## Target in-plane Young's modulus within sheets that contain indium

Looking for an in-plane Young's modulus of 57.04 N/m within 0.80 N/m among 9 sheets that contain indium, calculating one candidate at a time with PET-MAD-S 1.6 in UPET 0.3.1.

From earlier calculations we already know the mean nearest-neighbour distance for every candidate. Here they are:

```
candidate,mean nearest-neighbour distance (Å)
InTe,2.823
InS,2.529
AlInSeS,2.489
In2TeSe,2.718
Ga2In2TeSe3,2.586
InSe,2.652
Ga2In2Te3Se,2.665
AlGa2In3Se3S3,2.487
GaInTe2,2.646
```

Earlier results for sheets that contain indium show that those with a larger mean nearest-neighbour distance mostly have a lower in-plane Young's modulus, which helps pick the next candidate. Starting with AlInSeS: 65.68 N/m. Since the value exceeds the target, the next candidate is Ga2In2TeSe3, whose mean nearest-neighbour distance is larger at 2.586 Å. Its result is 55.72 N/m. Below target. Next is InS, with a smaller mean nearest-neighbour distance (2.529 Å). Result: 56.65 N/m. That matches 57.04 N/m within the tolerance, so this is our crystal.